This search looks for the pressure that brings the mean nearest-neighbour distance of CaSnB2O6 (R-3) to 1.5589 Å within 0.0010 Å. All runs use PET-OMat-S in UPET 0.3.1. At present, the calculations can be carried out at 0, 3, 6 and 12 GPa only.

The search begins at 3 GPa, which gives 1.5514 Å. The value so far is too low. Because pressure usually brings the atoms closer together, the next run uses 0 GPa, which gives 1.5589 Å. The search is complete after two runs, since the value meets the tolerance.